For Cd4As2S (P3m1), at which thickness of a film with (11-20) faces does the band gap come to 1.76 eV within 0.07 eV? This is settled by PBEsol calculations in the unnamed code. Runs can only be done at 4.4, 6.7, 8.9 and 11.1 Å. Nothing in between is available.

First run at 6.7 Å: 1.03 eV. That is too low, and one run does not show which way to go, so a second run is made at 11.1 Å. It gives 0.49 eV. The change was in the wrong direction, so 4.4 Å, on the opposite side, is tried next. It gives 1.80 eV. 4.4 Å gives 1.80 eV, close enough to 1.76 eV. Search closed after three runs.